Here we look for the share of Ni replaced by Zn at which the volume per atom of TiNi4SiO8 (F-43m) equals 10.19 Å³, within 0.03 Å³, based on PBEsol calculations in Quantum ESPRESSO 7.5. Runs are available only at the following settings: 0, 25, 50, 75 and 100 %.

A first run at 0 % yields 9.67 Å³. A first run at the edge of the range gave too low a value. There is nothing further out to try, so the search moves inward to 25 %, which yields 9.80 Å³. A linear estimate based on the last two runs suggests 100 %. Since 100 % is the nearest setting available, that is where the next run goes. It gives 10.19 Å³. This is close enough to 10.19 Å³, so no further runs are needed.